At which pressure does the lattice parameter a of GaN (zinc blende) reach 4.472 Å, within 0.003 Å? We answer this with Tersoff calculations in LAMMPS. The settings available for the runs are 0, 2, 4, 6 and 8 GPa, and no others.

At 0 GPa, the first result is 4.499 Å. The current value is too high. From physics, pressure usually shortens the lattice parameters. That points us to 4 GPa, and the run gives 4.471 Å. The result matches the target within the tolerance, so we stop here. If exactly 4.472 Å were needed, interpolation between the runs points to about 3.86 GPa.